Finding the biaxial strain in the (010) plane that gives HfWO5 (Pmn2_1) the wanted band gap

I want to know at which biaxial strain in the (010) plane the band gap of HfWO5 (Pmn2_1) comes to 2.95 eV, within 0.01 eV. To find out, I run PBE0@PBE calculations in GPAW 26.7.0. All structures come from an earlier relaxation with LDA. The settings at which I am able to carry out runs are -1, -0.5, 0, +0.5 and +1 %.

I start with a run at −1 % and obtain 3.05 eV. At the extreme setting I started from, the result was too high. With just one direction left open, −0.5 % is next, and it gives 3.01 eV. The direction was right and the step too small. At +0.5 %, further on, the value is 2.95 eV. That meets the tolerance, and the search is complete.